# Which of the crystals that contain arsenic comes closest to the wanted lattice thermal conductivity at 300 K

The question here is which of 9 crystals that contain arsenic has a lattice thermal conductivity at 300 K of 12.96 W/(m K), within 0.80 W/(m K), where the lattice thermal conductivity at 300 K is calculated with r2SCAN in the unnamed code one candidate at a time.

The following table lists the mean atomic mass of all candidates, which is already available.

```
candidate	mean atomic mass (u)
GaInSbAs (Pmc2_1)	95
CdGeAs2 (I-42d)	84
ZnSnAs2 (P-4m2)	83
GaAs (Pa-3)	72
In2CuAsTe2 (I-4m2)	104
Al2GaSbAs2 (P3m1)	66
AlIn4As2P3 (R3m)	73
Mg2AsN3 (Cmc2_1)	28
In2SbAs (I-42d)	107
```

Since earlier results for crystals that contain arsenic show that those with a higher mean atomic mass mostly have a lower lattice thermal conductivity at 300 K, we let the mean atomic mass guide which candidate comes next.

The first candidate is AlIn4As2P3, and its lattice thermal conductivity at 300 K comes out as 19.69 W/(m K). Because the result is too high, we choose ZnSnAs2 next, whose mean atomic mass of 83 u is higher. Its value is 21.01 W/(m K). For ZnSnAs2 the result went away from the target despite its mean atomic mass, a reminder that the rule of thumb is only rough. The search continues. Because the result is too high, we choose In2CuAsTe2 next, whose mean atomic mass of 104 u is higher. Its value is 8.78 W/(m K). From a straight line through the previous two points, the target should correspond to a mean atomic mass near 97 u. GaInSbAs, with 95 u, is the closest candidate left and comes out at 12.78 W/(m K). With this result the search is complete, as this crystal is the one we set out to find.